Calculations with PBE in VASP are performed on one candidate at a time to find which of 9 crystals that contain silicon has a volume per atom of 9.5 Å³, within 0.9 Å³. The following table gives the mean atomic mass of every candidate, which is known in advance.

| candidate | structure | mean atomic mass (u) |
|---|---|---|
| SiBi2Te5 | P4mm | 135.5 |
| Si2Te4S | P-1 | 85.5 |
| SiGe3O8 | C2/m | 31.2 |
| MgSiN2 | Pna2_1 | 20.1 |
| Si3Bi | Cmmm | 73.3 |
| Si2Ge | P2_1/m | 42.9 |
| Si3Bi2Te2 | P4mm | 108.2 |
| TaWSi4 | P6/mmm | 79.5 |
| Mg2SiN2 | P4/mbm | 20.9 |

For crystals that contain silicon, it is known from earlier results that the volume per atom is mostly larger where the mean atomic mass is higher. This relation served as a guide in the search.

The first crystal examined is TaWSi4, and its volume per atom is 25.5 Å³. The result lies above the target. Accordingly, Mg2SiN2, whose mean atomic mass of 20.9 u is lower, is calculated next and gives 10.3 Å³. This crystal meets the target within the tolerance and is thus the one being looked for.